### Finding the right shear strain between [1-100] and [0001] for a target mean nearest-neighbour distance of Zr3Nb3SnSb (R3)

At what shear strain between [1-100] and [0001] is the mean nearest-neighbour distance of Zr3Nb3SnSb (R3) equal to 2.7999 Å, within 0.0009 Å? We settle this with PET-OMat-S calculations in UPET. In this set of calculations, runs are possible at 0, +1.12, +2.25 and +3.38 % and nowhere in between.

We start at +1.12 % and get 2.8059 Å. The value is too high, and one run alone does not show the direction, so we add a run at +3.38 %. Result: 2.7941 Å. The last two runs, joined by a straight line, point to roughly +2.3 %. We take +2.25 %, the nearest option, which gives 2.8001 Å. This is within the tolerance, and no further runs are needed.